Search over the biaxial strain in the (001) plane for InCuSe2 (I-42d), target strain normal to the plane -1.373 %, tolerance 0.100 %. Method PET-OMat-S+D3(BJ), program UPET. Runs can be set up at -1, -0.5, +0.5 and +1 %. Intermediate settings are not possible.

Starting at -0.5 %, the result is 0.674 %.
Current value: too high. Since a crystal that is stretched in a plane usually gets thinner across it, the next setting is +0.5 %. Result: -0.727 %.
A straight line through the last two runs reaches the target at about +0.96 %. Nearest available setting +1 %: -1.438 %.
That meets the target -1.373 % within tolerance. Search stopped after three runs.